Calculations with PBEsol in GPAW 26.7.0 are used to determine the strain along [0001] under uniaxial stress at which Si2Ge3Sn (P3m1) reaches a uniaxial stress of 2.7 GPa, allowing a deviation of 0.3 GPa. Calculations are available only at -2, -1, +1 and +2 %, so the answer can be given only in terms of these settings.

At +1 %, the initial run produces 1.3 GPa. The value obtained so far is too low, and since more stretching needs more tensile stress, the next run was placed at +2 %, which gave 2.5 GPa. Since this agrees with the target of 2.7 GPa within the tolerance, no further runs are needed.